Among 14 crystals that contain mercury, one with a transverse speed of sound within 0.1 km/s of 2.2 km/s is sought. Calculations are performed with PBEsol in VASP for a single candidate at a time.

Known values of the mean atomic mass are listed for each candidate in the table below.

| candidate | mean atomic mass (u) |
|---|---|
| ZnHgS2 (R3m) | 82.52 |
| Cs2HgS2O6 (R-3m) | 56.96 |
| Hg4Se3S (P-4m2) | 133.92 |
| ZnHgS2 (P3m1) | 82.52 |
| Hg5TeSeS3 (R3m) | 130.57 |
| Hg2Pt (P4/mmm) | 198.75 |
| K2HgO2 (I4/mmm) | 62.16 |
| Be3HgSe2S2 (P3m1) | 56.21 |
| Hg4TeSe3 (Pmm2) | 145.86 |
| ZrHgS3 (R-3c) | 77.60 |
| Hg2TeS (I-42d) | 140.21 |
| Mg2HgO3 (I4/mmm) | 49.53 |
| ZnCd2HgSe3S (Pm) | 94.97 |
| Zn2HgS3 (I-4m2) | 71.25 |

Among crystals that contain mercury, a higher mean atomic mass has in earlier results mostly gone with a lower transverse speed of sound, and the selection is guided accordingly.

1. Be3HgSe2S2 is calculated first. Its transverse speed of sound is 2.8 km/s.
2. Since the result is too high, the search moves to a higher mean atomic mass. The candidate ZnCd2HgSe3S, whose mean atomic mass is 94.97 u, gives 1.7 km/s.
3. According to a linear estimate based on the last two results, the target corresponds to a mean atomic mass of about 77.35 u. ZrHgS3, at 77.60 u, is the closest candidate remaining and gives 2.1 km/s.

Accordingly, this is the crystal sought, and the search is concluded.